# Which strain along [110] under uniaxial stress gives the wanted volume per atom for Ba3Ti2TaO9 (P4/mmm)

The volume per atom of Ba3Ti2TaO9 (P4/mmm) should come to 13.71 Å³, within 0.01 Å³. I search over the strain along [110] under uniaxial stress, with MACE-MPA-0 in MACE. Runs are possible at -1, 0, +1 and +2 % only.

Starting point −1 %. Result: 13.59 Å³. So far the result is too low. I know that stretching a crystal usually gives it more volume. That points to +1 %, and there I got 13.71 Å³. This result is within the tolerance, so no further runs are needed.